Among 11 crystals of three elements, we want one whose minimum direct gap is 6.8 eV, within 0.2 eV. The minimum direct gap comes from PBE calculations in Quantum ESPRESSO, one crystal at a time.

We already know the formation energy of every candidate from earlier calculations:

```
candidate     structure  formation energy (eV/atom)
Ti2Sn3O10          Cmmm                      -2.124
WMoO6              Pmm2                      -2.024
SrMgF4           Cmc2_1                      -3.752
Hf3GeO8              Cm                      -2.910
Al3SbP2            P3m1                      -0.405
GaSbO4           P3_121                      -1.356
LaOF       half-Heusler                      -3.813
LuClO            P4/nmm                      -3.109
Zn3CdS4             R3m                      -0.766
CsK3Cl4           Pm-3m                      -1.970
Zr3Ge3N8             R3                      -0.594
```

Which candidate comes next? For crystals of three elements, earlier results help. A higher formation energy there mostly means a smaller minimum direct gap.

1. For WMoO6, the first candidate, the minimum direct gap is 0.7 eV.
2. The result is too low. Next comes a crystal with a lower formation energy. We take SrMgF4 (-3.752 eV/atom) and get 6.8 eV.

So this crystal is the one we wanted. We stop.